Calculations with rVV10 in the unnamed code locate the pressure that brings the lattice parameter a of SiSn4C3 (Pmm2) to 3.010 Å, within 0.001 Å. The computed data cover only the settings 0, 0.5, 1, 1.5 and 2 GPa.

The first run, at 0 GPa, gives 3.017 Å. The result is too high, and because pressure usually shortens the lattice parameters, the correction points toward 1 GPa. The run there gives 3.013 Å.

A further step, to 1.5 GPa, yields 3.010 Å. The result matches the target of 3.010 Å within the tolerance, so the search ends after three runs.